For Ti2TaPdSi4 (Pmmm), the pressure is to be found at which the density of states near the Fermi level equals 0.65 states/eV per atom to within 0.01 states/eV per atom. The question is answered by calculations with PBEsol, using VASP 6.6.1. No settings other than 0, 5, 10 and 20 GPa were considered in the calculations.

A first run is made at 0 GPa. It gives 0.70 states/eV per atom. The extreme setting used first gave too high a value. Consequently, only the settings on one side were left to be tried, and the run with 10 GPa followed, yielding 0.65 states/eV per atom. This value lies within the tolerance, so the search was concluded after two runs.